Calculations with SevenNet-0 in SevenNet are used to find the pressure at which the lattice parameter a of HfNb4C2N3 (R3m) comes to 3.124 Å, within 0.003 Å. The available runs cover 0, 4, 8 and 16 GPa and nothing in between.

We start at 0 GPa and obtain 3.177 Å. The value so far is too high. Since pressure usually shortens the lattice parameters, the next setting to try is 4 GPa, which gives 3.162 Å. Treating the change between the last two runs as linear, we expect the target near 14.1 GPa. The run at 16 GPa, the nearest available, gives 3.123 Å. This result falls inside the tolerance, and the search stops here.